### Matching a prescribed mean nearest-neighbour distance within a set of crystals that contain iron

Aim: a crystal among 13 crystals that contain iron with a mean nearest-neighbour distance of 2.83 Å, within 0.03 Å. Method: PBEsol in the unnamed plane-wave code, one candidate at a time. The mean atomic mass is already known for each candidate:

| candidate | structure | mean atomic mass (u) |
|---|---|---|
| FeHg13 | C2/m | 190 |
| MnFe2Ni5Pt4 | Pmmm | 103 |
| TaFePb2O6 | I4/m | 75 |
| CaFe2As2 | I4/mmm | 60 |
| FeTe2 | Pnnm | 104 |
| Mn2FeCuO6 | R3 | 33 |
| MnFe4Pt5 | P2/m | 125 |
| CrFeGe | P-62m | 60 |
| FeNiB2 | Amm2 | 34 |
| CaZn5CdFe5 | P3m1 | 63 |
| MnFe3Ni5Pt3 | Pmmm | 92 |
| LaAl2FeO6 | I-42m | 34 |
| Ti2FeSe2S2 | C2/m | 53 |

Among crystals that contain iron, a higher mean atomic mass has mostly gone with a larger mean nearest-neighbour distance in earlier results. I let this guide my choice.

My first calculation is for FeTe2. It gives 2.52 Å. The last value is too low. I continue with MnFe4Pt5, whose mean atomic mass of 125 u is higher, and get 2.64 Å. Too low. The next candidate has a higher mean atomic mass: FeHg13 (190 u). The result is 2.84 Å. The result is close enough to 2.83 Å, so this crystal is my answer.